## Finding a crystal with a set electron affinity among films with (001) faces

Which of 11 films with (001) faces has an electron affinity of 4.7 eV, within 0.1 eV? Candidates are calculated one at a time, using PBEsol in GPAW 26.7.0. Earlier calculations give the band gap of each candidate:

| candidate | crystal structure | film | band gap (eV) |
|---|---|---|---|
| PbF2(001) | Pnma | 3.8 Å | 4.361 |
| GeTe(001) | P4/nmm | 17.7 Å | 0.363 |
| Rb2CaH3Cl(001) | – | 15 Å, Cl at the surface | 3.368 |
| LuAgSe2(001) | P2_12_12_1 | 13.4 Å | 1.031 |
| HfTiO4(001) | P2/c | 7.6 Å | 2.306 |
| RhSbS(001) | P2_13 | 12.0 Å | 0.256 |
| KF(001) | rock salt | 16.0 Å | 5.365 |
| MgZnS2(001) | – | 10 Å, Zn at the surface | 0.377 |
| BiVO4(001) | I4_1/a | 11.6 Å | 2.084 |
| PbSO3(001) | Pnma | 10.2 Å | 3.407 |
| Na3AsS4(001) | I-43m | 14.0 Å | 1.624 |

The choice is guided by earlier results for films with (001) faces. There, a larger band gap usually means a smaller electron affinity.

1. Candidate one is GeTe(001). Result: 4.2 eV.
2. This undershoots. The search turns to RhSbS(001), whose band gap is smaller at 0.256 eV. The result is 4.6 eV.

This is the crystal sought. The search ends after two runs.